We search among 15 crystals that contain nitrogen for one with a Young's modulus of 194.5 GPa within 10.0 GPa, computing one candidate after the other with PET-OMat-S in UPET. The table below lists the formation energy for each candidate, taken from earlier calculations.

| candidate | structure | formation energy (eV/atom) |
|---|---|---|
| Ga4In2As3N3 | Cm | -0.10 |
| SnPbSbN | P3m1 | 0.20 |
| Al2GaP2N | Cm | -0.61 |
| TaN | rock salt | -0.89 |
| Mg6Zn2GaN | P4/mmm | 0.05 |
| AlFe6PN2 | I-42m | -0.27 |
| Mg2SiGeN4 | Pc | -0.93 |
| Zr2CrCN2 | P-3m1 | -1.05 |
| Zr3HfN4 | P-6m2 | -1.77 |
| Hf2Nb2VN5 | I4/mmm | -1.28 |
| Sc2Al3InN6 | Cm | -1.12 |
| Ti3V2C2N3 | R3m | -1.20 |
| Si5PbN8 | Pm | -0.65 |
| Mg2CdC3N6 | C2/m | -0.47 |
| HfTaNbN3 | P2_1/m | -1.29 |

Earlier results for crystals that contain nitrogen show that those with a higher formation energy mostly have a lower Young's modulus. We use this to guide the choice.

Ga4In2As3N3 comes first. Its Young's modulus is 106.2 GPa.

We need a lower formation energy and take Mg2CdC3N6, with -0.47 eV/atom. It returns 88.0 GPa.

With Mg2CdC3N6, the value moves the wrong way, which shows that the formation energy is not the only factor. We keep searching. We need a lower formation energy and take Mg2SiGeN4, with -0.93 eV/atom. It returns 236.4 GPa.

A linear estimate from the last two results suggests a formation energy of roughly -0.80 eV/atom. The closest remaining candidate is TaN (-0.89 eV/atom), which yields 203.9 GPa.

This meets the target 194.5 GPa, so this crystal is the one we look for. The search ends after four runs.